# Worked example: the pressure at which KLiNb2O6 (R32) reaches a given volume per atom

At what pressure does the volume per atom of KLiNb2O6 (R32) reach 11.59 Å³, to within 0.05 Å³? We answer this with calculations using SevenNet-0 in SevenNet. We are restricted to the settings 0, 3, 6 and 12 GPa, since runs are possible at these and at no others.

Starting at 0 GPa, the result is 12.59 Å³.

As the current value is too high and pressure lowers the volume per atom, the search moves to 3 GPa. This gives 12.30 Å³.

A linear estimate from the last two runs puts the target at roughly 10.3 GPa. The nearest setting we can use is 12 GPa, and there the result is 11.59 Å³.

The target is reached at 12 GPa, where the value is 11.59 Å³, after three runs.

Collecting the runs together in the order in which they were made gives the following table.

```
pressure (GPa)  volume per atom (Å³)
0                              12.59
3                              12.30
12                             11.59
```